Picking one of the crystals that contain niobium by its band gap

We search 12 crystals that contain niobium for one with a band gap of 2.381 eV, give or take 0.100 eV, running PBEsol in Quantum ESPRESSO 7.5 for one candidate at a time. The mean nearest-neighbour distances of the candidates come from earlier calculations and are listed below.

| candidate | structure | mean nearest-neighbour distance (Å) |
|---|---|---|
| NbInPt | half-Heusler | 2.681 |
| LiNbO3 | Amm2 | 1.871 |
| Ti2NbVSe8 | Pmmm | 2.467 |
| Nb2Pd3S8 | Pbam | 2.350 |
| LiLaNb2O7 | I-4m2 | 2.006 |
| NbGaO4 | P-4m2 | 1.924 |
| Nb5C2N3 | R-3m | 2.188 |
| TaNbO4F2 | P4/mmm | 1.953 |
| YNbCu2Si4 | P4mm | 2.508 |
| TiNbMo2N4 | Cm | 2.078 |
| HfNbB4 | Pmmm | 2.013 |
| Li4TaNb3O12 | R3 | 1.923 |

Within crystals that contain niobium, earlier results show that a larger mean nearest-neighbour distance mostly means a smaller band gap. The search relies on this rule for these crystals only.

The calculation for Ti2NbVSe8, our first pick, gives 0.000 eV. Since the value is too low, we try NbGaO4, which has a smaller mean nearest-neighbour distance (1.924 Å). Result: 2.368 eV. This crystal fits 2.381 eV, so the search closes after two runs.